### Reaching a target band gap in KBrO3 (R3m) by varying the biaxial strain in the (0001) plane

Goal: a band gap of 4.248 eV for KBrO3 (R3m), within 0.009 eV, by choosing the biaxial strain in the (0001) plane. Method: r2SCAN, run in VASP. Runs are available only at 0, +1.2, +2.4 and +3.6 %.

The starting point is 0 %. There the value is 4.062 eV. The search starts at the edge of the range of settings. That first value is already too low. So every remaining candidate lies on one side. Next comes +1.2 %. The result is 4.117 eV.

A straight line through the last two runs reaches the target at about +4.1 %. The nearest available setting is +3.6 %. It gives 4.245 eV. The target was 4.248 eV. This result lies within the tolerance, so we stop after three runs.